### Finding the strain along [001] under uniaxial stress at which Al2InAs3 (Imm2) reaches a target volume per atom

The volume per atom of Al2InAs3 (Imm2) is to be brought to 23.898 Å³, within 0.010 Å³. The required strain along [001] under uniaxial stress is found by runs with LDA, done in CP2K 2026.2. Only the settings -1, 0, +1 and +2 % are available for runs.

A first run at +2 % gives 24.060 Å³. The present value is too high. The side to search is set by a known relation: stretching a crystal usually gives it more volume. Accordingly +1 % is used. It yields 23.979 Å³. The last two runs are joined by a straight line. It meets the target at about 0.0 %. At 0 %, the nearest setting, 23.899 Å³ is found. The result is close enough to 23.898 Å³, and the search is complete.